Among crystals that contain ruthenium, one with the right density of states near the Fermi level

The goal is a crystal with a density of states near the Fermi level of 0.13 states/eV per atom, within 0.03 states/eV per atom, from a pool of 16 crystals that contain ruthenium. Calculations with r2SCAN, run in VASP 6.6.1, check the candidates one by one.

The mean atomic mass of every candidate is already known and listed below.

| candidate | mean atomic mass (u) |
|---|---|
| PtRu (CsCl type) | 148.07 |
| NiRu (CsCl type) | 79.88 |
| CuRuMo2 (Cmmm) | 89.13 |
| NiRuSi4 (P4/mmm) | 45.35 |
| Pd2Ru3Si3Ge2 (Cmmm) | 74.56 |
| AlRu3 (Immm) | 82.55 |
| V2MnRuO6 (R3) | 35.39 |
| RuWGe2 (Heusler) | 107.54 |
| RuWC (R3m) | 98.97 |
| KRu2BiO6 (P4/mmm) | 54.62 |
| ZrRu (CsCl type) | 96.15 |
| TiNi3Ru3Mo (P4mm) | 77.89 |
| Ti2FeRuO6 (Cm) | 34.86 |
| TiRu5W4 (P4/mmm) | 128.86 |
| RuW (R-3m) | 142.45 |
| GaRu3 (I4/mmm) | 93.23 |

Among crystals that contain ruthenium, a higher mean atomic mass has mostly gone with a higher density of states near the Fermi level in earlier results, and the search uses this to pick candidates. The search starts with AlRu3, whose density of states near the Fermi level turns out to be 0.89 states/eV per atom. The value is above the target, so the next choice is Ti2FeRuO6, with a lower mean atomic mass of 34.86 u, and it gives 0.13 states/eV per atom. That is close enough to the target to end the search, after two runs, with this crystal.